## The volume per atom of ZrPdSe4 (P2/m) as a function of strain along [001] under uniaxial stress: locating the target

The question for ZrPdSe4 (P2/m) is at which strain along [001] under uniaxial stress its volume per atom reaches 21.12 Å³, within 0.02 Å³. We are answering it with LDA calculations in SIESTA 5.4.2. Only -2.4, -1.2, 0, +1.2 and +2.4 % are open to us as settings for the runs.

We started at 0 % and got 21.32 Å³.

So far the result is too high. Since stretching a crystal usually gives it more volume, we moved to −2.4 % next, and that gave 21.13 Å³.

This is close enough to the target of 21.12 Å³, and we stop after two runs.